### Search for a target electron affinity among films that contain sulfur

I was looking for one among 11 films that contain sulfur with an electron affinity of 2.881 eV, to within 0.070 eV. Each candidate was calculated in turn in GPAW 26.7.0 using HSE06@PBE. The geometries came from an earlier relaxation with PBEsol. The band gap of each candidate was already known from earlier calculations:

```
candidate           crystal structure                     film  band gap (eV)
HfSnS4(110)                      Imma                   10.3 Å          1.983
AgBi2S3Cl(010)                 P2_1/m                    9.9 Å          2.071
NaLaS2(110)                  I4_1/amd                    8.1 Å          3.620
K3Ag2Bi5S10(11-20)                  –  10 Å, Ag at the surface          1.390
MgCdSeS(11-20)                   P3m1                    8.3 Å          3.257
NaLiS2(010)                      C2/m                    4.6 Å          2.974
ZnCdHgS3(11-20)                  P3m1                    8.0 Å          2.425
GePbSeS(100)                   Pmn2_1                    8.0 Å          1.384
GeS(11-20)                        R3m                    7.5 Å          1.405
Hg5Se2S3(110)                       –  10 Å, Se at the surface          1.191
BiSI(010)                        Pnma                    6.2 Å          2.161
```

In earlier results for films that contain sulfur, the electron affinity was mostly smaller when the band gap was larger, which I used to pick the next candidate. My first pick was Hg5Se2S3(110), with a result of 4.584 eV. That was too high, so I took a crystal with a larger band gap next: NaLiS2(010), with a band gap of 2.974 eV. It gave 2.920 eV. The result was within the tolerance, so the search among the crystals ended here after two runs.